### Finding the biaxial strain in its plane that sets the mean nearest-neighbour distance of TiSe2 (single layer)

We look for the biaxial strain in its plane at which TiSe2 (single layer) has a mean nearest-neighbour distance of 2.561 Å, within 0.001 Å. The runs use PBE in CP2K 2026.2. The available settings are -1.2, 0, +1.2 and +2.4 %. No other settings can be run.

We start at 0 %. The result is 2.569 Å.

The value so far is too high. Since stretching a crystal usually moves its atoms apart, the next setting is −1.2 %. It gives 2.560 Å.

That is close enough to 2.561 Å. The search stops after two runs.